## Adjusting the pressure to obtain a chosen lattice parameter a for GaAlAs2 (P3m1)

To find out at which pressure the lattice parameter a of GaAlAs2 (P3m1) equals 3.85 Å to within 0.01 Å, a series of PBEsol+D3(BJ) calculations was run in VASP 6.6.1. Only the settings 0, 2, 4 and 8 GPa were available for the runs.

A first run was made at 0 GPa and gave 3.96 Å. Physics gives a clear hint here: pressure usually shortens the lattice parameters. With the value too high, the next setting to try was 2 GPa, and it produced 3.93 Å. A straight line through the last two runs reaches the target at about 7.3 GPa, so the next run was made at the nearest available setting, 8 GPa, which gives 3.85 Å. This value is sufficiently close to the target, and so no further runs were needed.